## Search of crystals of space group I4/mmm that contain cobalt for a given maximum atomic spin moment

Goal: among 9 crystals of space group I4/mmm that contain cobalt, find one with a maximum atomic spin moment of 2.619 μB, within 0.100 μB. Maximum atomic spin moment is calculated one candidate at a time with PBE in VASP.

Earlier calculations supply volume per atom for all candidates, listed below.

| candidate | volume per atom (Å³) |
|---|---|
| Ti4Co4Sn7 | 17.53 |
| Ba2Co6P5 | 16.22 |
| FeCo4 | 11.06 |
| Co3Pd2 | 12.77 |
| HfCd8Co4 | 18.00 |
| Co3Ag | 12.60 |
| Fe4CoPt3 | 13.37 |
| Ti4Co4Ge7 | 14.08 |
| Ti4Co4Si7 | 12.84 |

Guide for the selection: in earlier results for crystals of space group I4/mmm that contain cobalt, volumes per atom and maximum atomic spin moments mostly move in opposite directions.

1. Starting point Co3Ag, result 1.785 μB.
2. Result too low. Next candidate FeCo4, volume per atom 11.06 Å³, smaller than before. Result 2.575 μB.

The result is close enough to 2.619 μB, so this crystal is the one. Search finished.